### Searching among films that contain molybdenum for a target surface energy

The task is to find which of 11 films that contain molybdenum has a surface energy of 2.29 J/m², within 0.06 J/m². The surface energy is calculated one candidate at a time with PBE in Quantum ESPRESSO.

We already have the mean nearest-neighbour distance of each candidate from previous calculations. They are:

| candidate | crystal structure | film | mean nearest-neighbour distance (Å) |
|---|---|---|---|
| Ba2ZnMoO6(110) | Fm-3m | 5.8 Å | 2.07 |
| TiCu2Mo(100) | Pmn2_1 | 6.6 Å | 2.51 |
| WMo(010) | Cmmm | 13.5 Å | 2.69 |
| W2MoSi6(001) | C222 | 19.9 Å | 2.53 |
| W5Mo(010) | Cmmm | 4.5 Å | 2.60 |
| MoB4(110) | Immm | 5.1 Å | 1.81 |
| WMo2(11-20) | P-3m1 | 6.7 Å | 2.68 |
| Ni4ReMo(100) | C2/m | 3.8 Å | 2.53 |
| TiMo4(110) | I4/m | 15.0 Å | 2.65 |
| MoSi2(001) | I4/mmm | 7.9 Å | 2.54 |
| ZrMoN2(11-20) | P-6m2 | 4.5 Å | 2.05 |

Among films that contain molybdenum, a larger mean nearest-neighbour distance has mostly gone with a higher surface energy in earlier results. I used that to guide the choice.

I started with TiCu2Mo(100), which gives 1.73 J/m². This is less than the target, which points toward a larger mean nearest-neighbour distance. WMo(010), with 2.69 Å, gives 3.02 J/m². A linear estimate from the last two runs gives a mean nearest-neighbour distance of roughly 2.59 Å. The nearest crystal still available is W5Mo(010) (2.60 Å), with a result of 3.04 J/m². The result for W5Mo(010) moved away from the target, against the rule of thumb, so the mean nearest-neighbour distance is not all that counts. The search goes on. Since the value is too high, the search moves to a smaller mean nearest-neighbour distance and takes W2MoSi6(001) (2.53 Å), which yields 1.97 J/m². Drawing a straight line through the last two points, the target should lie near a mean nearest-neighbour distance of 2.55 Å. The closest remaining candidate is MoSi2(001) at 2.54 Å, which gives 2.28 J/m². This crystal is the answer, since its result is within the tolerance of the target.